Screening crystals that contain calcium for a target formation energy

This section describes a search among 8 crystals that contain calcium for one whose formation energy equals −1.86 eV/atom, within 0.04 eV/atom. Each candidate is calculated individually with MACE-MPA-0 in MACE.

For all candidates, the volume per atom has already been calculated. The values are collected below.

```
candidate    structure  volume per atom (Å³)
BaSrCa2Sb2O       Imm2                29.991
Ca2ZrSnO6       P4/mmm                13.942
Ca2MgSe3          Immm                24.800
BaCaNb2O6         Amm2                13.776
Ca2MgS3           Immm                21.549
CaZnO2              Cm                14.555
Ca2CuO3           Immm                12.904
CaZr8Pb7O24      Pm-3m                14.833
```

The selection of candidates is guided by earlier results for crystals that contain calcium, in which a larger volume per atom mostly goes with a higher formation energy.

The search begins with BaSrCa2Sb2O. Its formation energy is calculated to be −1.62 eV/atom. As the result is too high, a candidate with a smaller volume per atom is taken next. For Ca2MgSe3 (24.800 Å³), the calculation gives −1.74 eV/atom. A straight line through the last two results places the target at a volume per atom of about 19.609 Å³. Of the remaining candidates, Ca2MgS3 comes closest, at 21.549 Å³, and gives −1.88 eV/atom. The value agrees with the target of −1.86 eV/atom within the tolerance, so this crystal is the one being looked for.